Target: an in-plane Young's modulus of 14.5 N/m for PbBr2 (single layer), with a tolerance of 0.6 N/m. The setting to vary is the share of Pb replaced by Cd, and the calculations use PBEsol in the unnamed plane-wave code. The settings available for the runs are 0, 33.3, 66.7 and 100 %, and no others.

At 66.7 %, the first result is 20.9 N/m. Too high so far. To learn which way to move, we add a run at 33.3 %, which gives 16.9 N/m.

Following a straight line through the two latest results, the target should lie near 13 %. The run at 0 %, the nearest setting, gives 14.1 N/m. The result matches the target within the tolerance, so we stop here.